The question here is which of 10 crystals of space group Pmn2_1 has a band gap of 0.486 eV, to within 0.050 eV. We calculate the band gap for one candidate at a time with r2SCAN+rVV10 in VASP 6.6.1. Earlier calculations provide the mean nearest-neighbour distance for every candidate, shown here.

| candidate | mean nearest-neighbour distance (Å) |
|---|---|
| Ga2AsP | 2.373 |
| ZrI2 | 2.936 |
| CdSnO2 | 2.247 |
| PbO | 2.225 |
| In2AsP | 2.569 |
| Pb2TeSe | 3.065 |
| Sn2SeS | 2.690 |
| Al2AsP | 2.386 |
| GeSnO2 | 2.002 |
| GePbSe2 | 2.804 |

For crystals of space group Pmn2_1, previous results suggest that the band gap is usually smaller when the mean nearest-neighbour distance is larger. This steers the search.

For ZrI2, the first candidate, the calculated band gap is 0.306 eV. The value falls short of the target, which points to a smaller mean nearest-neighbour distance. The next candidate is GePbSe2, with 2.804 Å, giving 0.460 eV. That makes this the crystal we were after, and the search is complete.